Finding the right biaxial strain in its plane for a chosen mean nearest-neighbour distance in CdI2 (single layer)

At which biaxial strain in its plane does the mean nearest-neighbour distance of CdI2 (single layer) reach 3.0122 Å, to within 0.0020 Å? Calculations with PW91 in Quantum ESPRESSO can answer that. Runs are possible at -2, -1, 0, +1 and +2 %, and at no other settings.

The search opens at 0 %, with a result of 3.0314 Å. The result so far is too high, and physics points the way: stretching a crystal usually moves its atoms apart. Moving accordingly to -1 % gives 3.0217 Å. Drawing a straight line through the last two results points to roughly -2.0 %. The closest setting on offer, -2 %, yields 3.0124 Å. That meets the target within the tolerance, so no further runs are needed.

Laid out in order, the runs described above look like this.

| strain (%) | mean nearest-neighbour distance (Å) |
|---|---|
| 0 | 3.0314 |
| -1 | 3.0217 |
| -2 | 3.0124 |